# Candidates from crystals of space group Imm2 that contain nitrogen for a required density

The task is to pick out, from 11 crystals of space group Imm2 that contain nitrogen, a crystal whose density is 8.0 g/cm³ within 0.1 g/cm³. Candidates are run one after another with PBE in VASP 6.6.1. Known mean atomic mass for all candidates:

| candidate | mean atomic mass (u) |
|---|---|
| RhN | 58.46 |
| PN | 22.49 |
| Al2InN3 | 35.13 |
| B3As2N | 32.71 |
| MgSi4N2 | 23.52 |
| Al2BN3 | 17.80 |
| Ga3P2N | 47.52 |
| AlGa2N3 | 34.74 |
| AlN | 20.49 |
| ZnGe2N4 | 38.10 |
| Al2GaN3 | 27.62 |

Guide for the search: among crystals of space group Imm2 that contain nitrogen, the mean atomic mass and the density have mostly risen together in earlier results, a higher mean atomic mass going with a higher density.

Started with Al2InN3. Its density comes out at 4.8 g/cm³. That is below the target. Moved to a higher mean atomic mass with RhN, at 58.46 u. Result: 8.0 g/cm³. RhN gives 8.0 g/cm³, close enough to 8.0 g/cm³. Stopping here, two runs in all.